## Target formation energy: candidates among crystals that contain molybdenum

The task is to find a formation energy of -0.9301 eV/atom, within 0.0400 eV/atom, among 11 crystals that contain molybdenum. Candidates are calculated one at a time using PBEsol in GPAW.

Earlier calculations already provide the mean nearest-neighbour distance for every candidate, listed here.

\begin{tabular}{lrr}
\hline
candidate & structure & mean nearest-neighbour distance (Å) \\
\hline
VMo2Si5Ge & Cm & 2.5648 \\
TaW14Mo & I-42m & 2.5812 \\
TaNbMo2 & Imm2 & 2.7349 \\
W2Mo3 & C2/m & 2.7166 \\
Ti3Nb2MoN6 & P4/mmm & 2.1118 \\
TiTaMo & P3m1 & 2.7132 \\
ZrMn2Ru4Mo & R-3m & 2.6000 \\
TaNbMoP3 & P-6 & 2.4820 \\
Ta4NbMoC6 & Cm & 2.1945 \\
IrMoSi & half-Heusler & 2.5128 \\
Ta2MoC3 & C2/m & 2.1918 \\
\hline
\end{tabular}

For crystals that contain molybdenum, earlier results link a larger mean nearest-neighbour distance to a higher formation energy in most cases. Candidates are picked with this in mind.

First, ZrMn2Ru4Mo: the result is -0.0272 eV/atom. Since the value is above the target, we turn to Ti3Nb2MoN6, with a smaller mean nearest-neighbour distance of 2.1118 Å. It returns -1.3901 eV/atom. To raise the value, the next candidate has a larger mean nearest-neighbour distance. This is TaNbMoP3 at 2.4820 Å, giving -0.9554 eV/atom. This is within the tolerance, so this crystal is the one sought.